We determine the share of Sr replaced by Ba at which the mean nearest-neighbour distance of NaSrP (P-62m) reaches 3.096 Å, within 0.005 Å, using PBEsol calculations in VASP 6.6.1. Calculations are available only at 0, 33.3, 66.7 and 100 %.

We begin at 0 %, which gives 2.988 Å. At the extreme setting the first result was too low, which leaves settings on one side only. The next run, at 66.7 %, gave 3.043 Å.

We continue in the same direction to 100 %, since the previous step did not go far enough. This gives 3.098 Å. This value falls within the tolerance, and no further runs are needed.